## Searching crystals of three elements for a chosen shear modulus

The question was which of 13 crystals of three elements had a shear modulus of 126 GPa, within 4 GPa. We calculated the shear modulus one candidate at a time, with PET-OMat-S in UPET.

The table below gave the volume per atom for every candidate, taken from earlier calculations.

```
candidate,structure,volume per atom (Å³)
Ti2CrN3,P-3m1,9.320
Pd5RuGe3,Amm2,15.376
ZrHfSi3,Cc,16.538
VSiGe,I4mm,13.873
Al5In4Ni6,R3,15.717
NbCo6W,P4/mmm,11.838
VWN2,Imm2,9.506
FeCoNi6,P4/mmm,10.903
NiAgRu2,R-3m,14.014
Ni3Ag4Rh,R3m,14.666
ScVGe2,Pmn2_1,16.865
In6Sb5P,P-4m2,34.709
LaPtBi,half-Heusler,28.210
```

Earlier work on crystals of three elements had shown that a larger volume per atom mostly meant a lower shear modulus, so we chose accordingly. The first candidate was Al5In4Ni6, and its shear modulus came out as 65 GPa. To bring the value up, the next pick had a smaller volume per atom. It was VWN2, whose volume per atom was 9.506 Å³, and the result was 210 GPa. A straight line through the last two results put the target at a volume per atom of about 13.104 Å³. Of the crystals left, VSiGe came nearest, with 13.873 Å³, and it gave 102 GPa. From the last two results, a straight line gave about 12.903 Å³ as the volume per atom to aim for. Among the remaining crystals NbCo6W was closest, at 11.838 Å³, and it gave 123 GPa. That matched 126 GPa, which made this the crystal we had been after.